We wanted to find the biaxial strain in the (0001) plane at which the band gap of SnS2 (CdI2 type) came to 0.92 eV, within 0.01 eV, and answered this with LDA calculations in CP2K. Only -1.5, -1, -0.5 and 0 % were open to calculation, so the answer had to be chosen from among these values.

Starting at 0 %, we found 0.85 eV.

With the first run at the end of the available range and its result too low, every remaining candidate lay on one side. We took -0.5 % next and obtained 0.92 eV.

The result was close enough to 0.92 eV, within the tolerance, and the search stopped here.